At what pressure does the minimum direct gap of CaClF (P4/nmm) reach 5.63 eV, within 0.01 eV? Calculations with PBE in GPAW answer the question. The calculations could be run only at 0, 2, 4 and 6 GPa.

A first run at 6 GPa returns 5.57 eV. The first run sat at one end of the range of settings, and its result came out too low. That leaves settings on one side only. The next run, at 4 GPa, gives 5.60 eV.

Following a straight line through the last two points leads to about 2.0 GPa. The nearest setting on offer is 2 GPa, and it yields 5.63 eV. That is within the tolerance, so the search ends here.

All of the calculations described so far appear below. They are listed in the order they were run.

| pressure (GPa) | minimum direct gap (eV) |
|---|---|
| 6 | 5.57 |
| 4 | 5.60 |
| 2 | 5.63 |